### Setting the biaxial strain in its plane for a target electron affinity in Bi2Te2Se (single layer)

The task is to find the biaxial strain in its plane at which Bi2Te2Se (single layer) has an electron affinity of 4.075 eV, within 0.020 eV. Calculations with PBE0@PBE, run in GPAW 26.7.0, provide the answer. These calculations start from structures that had already been relaxed with PBEsol. The available runs cover -0.8, 0, +0.8 and +1.6 % and nothing in between.

Starting from -0.8 %, the calculation gives 3.933 eV. With the first run at an extreme setting already falling short, the search can move in one direction only. It continues with +0.8 % and obtains 4.217 eV. Drawing a straight line through the last two points puts the target near 0.00 %. The closest setting we can use is 0 %, and it yields 4.076 eV. With the target reached within the tolerance, no further runs are needed. In total the search took three runs.